**Finding the biaxial strain in the (11-20) plane that gives AlGaIn2O6 (R3) a chosen density**

Which biaxial strain in the (11-20) plane gives AlGaIn2O6 (R3) a density of 6.164 g/cm³, within 0.005 g/cm³? Runs with MACE-MPA-0 in MACE settle it. Calculations can be done at 0, +0.5, +1 and +1.5 % and at no other setting.

At 0 % the result is 6.271 g/cm³. +1 % comes next, because stretching a crystal usually lowers its density and the value so far is too high. It gives 6.199 g/cm³. A linear estimate from the last two runs puts the target near +1.49 %. The closest setting, +1.5 %, gives 6.163 g/cm³. This meets the target of 6.164 g/cm³ within the tolerance, and the search ends after three runs.